This search looks for the share of As replaced by Sb that brings the density of Ga2InAs2P (Imm2) to 5.16 g/cm³ within 0.01 g/cm³. All runs use r2SCAN in VASP 6.6.1. We can run the calculations at 0, 25, 50, 75 and 100 %, and at no other settings.

A first run at 0 % comes out at 5.09 g/cm³. Too low at the extreme setting means the remaining settings are all on one side. The next run uses 50 % and returns 5.21 g/cm³. The linear estimate through the last two points is about 29 %. At 25 %, the nearest setting available, the result is 5.16 g/cm³. The search is complete after three runs, since the value meets the tolerance.

All of the runs mentioned above appear in the following table, in the order they were carried out.

| share replaced (%) | density (g/cm³) |
|---|---|
| 0 | 5.09 |
| 50 | 5.21 |
| 25 | 5.16 |